This part looks for the biaxial strain in the (0001) plane that gives ZnHgSeS (R3m) a volume per atom of 24.0 Å³, within 0.1 Å³. All runs use Stillinger-Weber in LAMMPS 22 Jul 2025. The settings we can compute are limited to -1.5, 0, +1.5 and +3 %.

At -1.5 %, the first run gives 23.6 Å³. So far the result is too low. We know that stretching a crystal usually gives it more volume, and that points the search toward +1.5 %. The run with +1.5 % gave 24.4 Å³.

Following a straight line through the last two runs, the target falls at about 0.0 %. So the next run is at 0 %, the nearest available setting, giving 24.0 Å³. That is within the tolerance, so the search stops here.